Searching crystals that contain nickel for a chosen mean nearest-neighbour distance

The goal here is to find, among 14 crystals that contain nickel, a crystal with a mean nearest-neighbour distance of 2.7788 Å, within 0.0100 Å. Each candidate is calculated separately with EAM in LAMMPS 22 Jul 2025. Before the search begins, the mean atomic mass is known for every candidate. The table lists these values.

```
candidate     structure  mean atomic mass (u)
NiAg               R-3m                  83.3
FeCoNi2         Heusler                  58.0
TiAl9Ni2Pt3          R3                  66.2
Ta3Ni        Cu3Au type                 150.4
NiAg3        Cu3Au type                  95.6
Fe3CoNiPd          Amm2                  65.3
Ni3Pd        Cu3Au type                  70.6
FeNi               Pmma                  57.3
AlNi              P2_13                  42.8
NiPd              Fd-3m                  82.6
Co3Ni2Pt3           R3m                 109.9
Ni2Pt         CdI2 type                 104.2
Ni3Pt2             C2/m                 113.2
Fe4Ni              I4/m                  56.4
```

For crystals that contain nickel, a higher mean atomic mass has mostly gone together with a larger mean nearest-neighbour distance in earlier results, and this helps us decide which candidate to try. We begin with Fe4Ni. Its mean nearest-neighbour distance comes out as 2.4728 Å. Too low. The next choice is Ni3Pt2, with a higher mean atomic mass of 113.2 u, and it yields 2.5222 Å. Since the result is below the target, we look for a higher mean atomic mass. Ta3Ni, at 150.4 u, gives 2.7782 Å. Since this is close enough to 2.7788 Å, we have found the crystal and stop here after three runs.